### Finding the strain along [001] under uniaxial stress that gives CoIrSi2 (P2_1) a target mean nearest-neighbour distance

We want to find the strain along [001] under uniaxial stress at which CoIrSi2 (P2_1) has a mean nearest-neighbour distance of 2.356 Å, to within 0.001 Å, using PBEsol in VASP. Because runs can only be done at -1.2, 0, +1.2 and +2.4 %, the question has to be settled at one of these settings.

At +2.4 %, the first calculation yields 2.362 Å. Our current value is too high. Physics points the way here: stretching a crystal usually moves its atoms apart. Following that, we moved to +1.2 % and obtained 2.360 Å. A straight line through the last two runs reaches the target at about −1.2 %. The nearest available setting is −1.2 %, and it gives 2.351 Å. Drawing a straight line through the last two results puts the target near +0.1 %, so we run at 0 %, the closest setting available, and get 2.356 Å. With that, the result sits within the tolerance of the target, and the search closes after four runs.